We search 12 crystals of three elements for one with a longitudinal speed of sound of 6.2 km/s, within 0.2 km/s, and calculate the longitudinal speed of sound with rigid-ion Morse in LAMMPS 22 Jul 2025 for one candidate at a time. Earlier calculations give the volume per atom for each candidate, as the table lists.

| candidate | volume per atom (Å³) |
|---|---|
| BaSiO3 (cubic perovskite) | 11.34 |
| MgTiO3 (C2/c) | 11.98 |
| ZrGeO4 (P4/nbm) | 10.38 |
| SnSiO4 (I-4m2) | 11.08 |
| SiGeO4 (Cmmm) | 8.87 |
| MgGeO3 (R-3) | 9.93 |
| Si3GeO8 (Cmmm) | 8.61 |
| Zr3GeO8 (Cmmm) | 11.90 |
| MgZn5O6 (R3) | 11.70 |
| MnZn2O3 (Imm2) | 12.35 |
| ZnSiO3 (R3c) | 8.85 |
| BaLi2O2 (I4_1/amd) | 16.27 |

Earlier results for crystals of three elements show that those with a larger volume per atom mostly have a lower longitudinal speed of sound, and this guides the choice.

For Zr3GeO8, the first candidate, we get 8.9 km/s.

The result is too high, so we move to a crystal with a larger volume per atom: BaLi2O2, with 16.27 Å³. It gives 4.5 km/s.

To bring the value up, we take MnZn2O3, a crystal with a smaller volume per atom of 12.35 Å³. The result is 5.7 km/s.

Too low. We therefore turn to MgTiO3, whose volume per atom is smaller at 11.98 Å³, and obtain 6.2 km/s.

This is the crystal in question, and the search ends after four runs.